For MgZrTiO5 (Cmc2_1), the pressure is sought that gives a minimum direct gap of 3.421 eV, with a tolerance of 0.004 eV. All runs use PBEsol in Quantum ESPRESSO 7.5. Calculations can be carried out at the following settings only: 0, 2, 4 and 8 GPa.

The first run is made at 8 GPa and gives 3.475 eV. The first run used an end setting of the range and its result was too high, so only settings on one side remain. The next is 4 GPa, which gives 3.434 eV. Drawing a straight line through the two latest results puts the target near 2.7 GPa, so the next run is at 2 GPa. It gives 3.412 eV. No setting meets the tolerance. The target of 3.421 eV lies between the results for the neighbouring settings 2 GPa and 4 GPa, but neither result is close enough. The nearer is 2 GPa, with 3.412 eV. A straight line between the two results reaches the target at about 2.8 GPa.

The runs described above are listed below in the order in which they were carried out.

```
pressure (GPa)  minimum direct gap (eV)
8                                 3.475
4                                 3.434
2                                 3.412
```